## Finding the share of Si replaced by Hf that gives SiO2 (P4_2/mnm) the wanted density

At what share of Si replaced by Hf does SiO2 (P4_2/mnm) reach a density of 5.9 g/cm³, within 0.3 g/cm³? To find out, I run calculations with PBEsol in GPAW 26.7.0. The calculations can be set up at 0, 25, 50, 75 and 100 %, and at no other settings.

At 0 % the result is 4.2 g/cm³. The starting point was the extreme setting, and the value it produced was too low. Because no setting lies further out, the remaining candidates are all on one side. Running 25 % gives 5.9 g/cm³. This meets the target of 5.9 g/cm³ within the tolerance, which ends the search.